Which thickness of a hydrogen-capped film with (11-20) faces gives SiC (wurtzite) the electron affinity I want

At which thickness of a hydrogen-capped film with (11-20) faces does the electron affinity of SiC (wurtzite) reach 2.37 eV, within 0.02 eV? I answered this with LDA calculations in VASP. Structure relaxation was done earlier with r2SCAN, and I kept those structures here. The only settings available for runs are 4.6, 6.2, 7.7 and 9.2 Å.

Starting at 6.2 Å, I get 2.14 eV. Too low so far. With only one point the direction is unclear, so the second run is at 9.2 Å, giving 2.51 eV. Since 6.2 Å and 9.2 Å bracket the target, the next run is at 7.7 Å, between them, giving 2.38 eV. That is within the tolerance, so the search ends here.